**Pressure needed for a chosen mean nearest-neighbour distance in LaAgO2 (R-3m)**

We looked for the pressure at which the mean nearest-neighbour distance of LaAgO2 (R-3m) comes to 2.0937 Å, allowing a tolerance of 0.0030 Å. Each run used PBE+SOC in the unnamed plane-wave code. Calculations are available only at the following settings: 0, 2.5, 5 and 10 GPa.

The search begins at 0 GPa, which gives 2.1516 Å. The value so far is too high. Since pressure usually brings the atoms closer together, the next setting to try is 2.5 GPa, which gives 2.1346 Å.

A straight line through the last two runs reaches the target at about 8.5 GPa. The nearest available setting is 10 GPa, which gives 2.0933 Å. The search is finished: the result lies within the tolerance, reached in three runs.